Target: a density of 7.323 g/cm³ ± 0.010 g/cm³ for Ni5Pd2PtSi8 (Pm). Parameter varied: biaxial strain in the (100) plane. Method: PET-OMat-S, UPET. Calculations can be carried out at the following settings only: -4.5, -3, -1.5 and 0 %.

An initial run at 0 % returns 7.225 g/cm³.

The current result is too low. It is known that stretching a crystal usually lowers its density, so the search moves to -1.5 %, where the value is 7.321 g/cm³.

This meets the target of 7.323 g/cm³ within the tolerance, and the search stops here.